For CoRuSi2 (P4/mmm), the pressure is varied until the calculated lattice parameter c equals 5.447 Å within 0.004 Å. All runs use PBEsol in VASP. Calculations are available only at the settings 0, 3, 6, 9 and 12 GPa.

The first run, at 0 GPa, gives 5.525 Å.

At this stage the value was too high. It is known that pressure usually shortens the lattice parameters. The search therefore turned to 6 GPa, and the result was 5.485 Å.

The last two results, joined by a straight line, point to about 11.7 GPa. Since the nearest available setting is 12 GPa, the next run is made there. It gives 5.447 Å.

With 5.447 Å at 12 GPa, the target of 5.447 Å is reached, and the search is complete after three runs.